Finding the biaxial strain in the (001) plane at which GaInO3 (C2/m) reaches a target volume per atom

We seek the biaxial strain in the (001) plane at which the volume per atom of GaInO3 (C2/m) reaches 13.163 Å³ within 0.050 Å³, using calculations with PET-OMat-S+D3(BJ) in UPET. Runs exist for -3, -1.5, 0, +1.5 and +3 % and for no other setting.

A first run at 0 % gives 12.624 Å³. The value so far is too low. Since stretching a crystal usually gives it more volume, the next setting is +1.5 %, which gives 12.874 Å³. A linear estimate from the last two runs puts the target at about +3.2 %. The nearest setting available is +3 %, which gives 13.138 Å³. This is within tolerance of the target, and the search ends.